The goal is to find the biaxial strain in the (001) plane that gives Na5AuSO2 (P4/mmm) a volume per atom of 19.170 Å³, within 0.040 Å³. Calculations with PET-OMAD-S in UPET 0.3.1 are used for this. The set of possible settings is -2.4, -1.6, -0.8 and 0 %, and no others can be run.

The first run, at 0 %, gives 19.399 Å³.

So far the result is too high. Since stretching a crystal usually gives it more volume, the next setting should be −0.8 %. The run with −0.8 % gives 19.157 Å³.

This is within the tolerance. The search is complete.